The aim was to find the biaxial strain in the (100) plane at which NaMnP (P4/nmm) attained a mean nearest-neighbour distance of 2.468 Å within 0.001 Å. Calculations were performed with PBEsol in the unnamed code. Only the settings -1.5, -1, -0.5 and 0 % were available for the calculations.

We started at 0 % and obtained 2.471 Å. The next step followed from the fact that stretching a crystal usually moves its atoms apart. Given that the value so far was too high, −1 % was evaluated and produced 2.465 Å.

Drawing a straight line through the last two points gave an estimate of about −0.50 %. The nearest available setting was −0.5 %, which gave 2.468 Å. With this value within the tolerance, the search ended.

Each run reported above appears in the table below, listed in the order in which it was made.

```
strain (%)	mean nearest-neighbour distance (Å)
0	2.471
-1	2.465
-0.5	2.468
```